Calculations with LDA in CP2K are used to identify which of 11 crystals of two elements has a longitudinal speed of sound of 3.242 km/s, to within 0.200 km/s. They are done one candidate at a time. The table below lists the candidates together with their mean atomic mass, which is already known.

| candidate | mean atomic mass (u) |
|---|---|
| Si5Sn (I-4m2) | 43.2 |
| As3P (R-3m) | 63.9 |
| GeSe (R3m) | 75.8 |
| SnC (P6_3mc) | 65.4 |
| VB (rock salt) | 30.9 |
| LaPb3 (Cu3Au type) | 190.1 |
| TiB2 (P6/mmm) | 23.2 |
| La3Mg (Cu3Au type) | 110.3 |
| ZrSi (Pnma) | 59.7 |
| AlSb (zinc blende) | 74.4 |
| CuO (wurtzite) | 39.8 |

Among crystals of two elements, a higher mean atomic mass has mostly been found together with a lower longitudinal speed of sound in earlier results. The search makes use of this.

The first candidate is SnC, and its longitudinal speed of sound comes out as 6.353 km/s.

Since the value lies above the target, La3Mg follows, with its higher mean atomic mass of 110.3 u. It yields 3.267 km/s.

This agrees with the target of 3.242 km/s within the tolerance, which identifies the crystal sought after two runs.